Searching over share of Y replaced by Ga for a target density in YCuO2 (P6_3/mmc)

Our question: at what share of Y replaced by Ga does the density of YCuO2 (P6_3/mmc) reach 5.093 g/cm³, within 0.060 g/cm³? We answer it with PBEsol calculations in Quantum ESPRESSO. The answer must come from the settings we can actually run. Those are 0, 25, 50, 75 and 100 %, and only those.

The first run is at 100 %. It gives 6.294 g/cm³. We started at the extreme setting. The value was too high. So we can only move in one direction, and 50 % comes next. It gives 5.586 g/cm³.

Fit a straight line to the last two points. The target falls at roughly 15 %. So we run at 25 %, the nearest setting. We get 5.317 g/cm³. Draw a straight line through the last two runs. It reaches the target at about 4 %. The nearest available setting is 0 %. It gives 5.095 g/cm³. This is within the tolerance, and the search ends. In total we made four runs.